**Biaxial strain in the (0001) plane required for a given band gap in TiSiC2 (P6_3mc)**

The search determines the biaxial strain in the (0001) plane at which the band gap of TiSiC2 (P6_3mc) reaches 1.10 eV to within 0.01 eV, using PBEsol calculations in VASP 6.6.1. The computed data cover only the settings -1.5, 0, +1.5 and +3 %.

Initially, at 0 %, the value is 1.12 eV. To learn which way lowers the value, which is too high, a second run at +3 % follows, with 1.25 eV. The last step went the wrong way, so -1.5 %, on the other side, is next, giving 1.10 eV. As this lies within the tolerance, no further runs are needed. The search took three runs.